At which biaxial strain in the plane normal to [001] does the volume per atom of SrO (rock salt) reach 16.92 Å³, within 0.05 Å³? Runs with PBEsol in the unnamed code answer this. Only the settings -2.5, -2, 0, +0.5 and +1.5 % are available for calculation, and no values in between can be run.

A first run at -2 % yields 16.31 Å³. It is known that stretching a crystal usually gives it more volume. Because the current value is too low, the next run used 0 % and obtained 16.80 Å³. A straight line through the last two runs reaches the target at about +0.49 %. The nearest available setting, +0.5 %, gives 16.92 Å³. Since the result is within the tolerance, the search ends.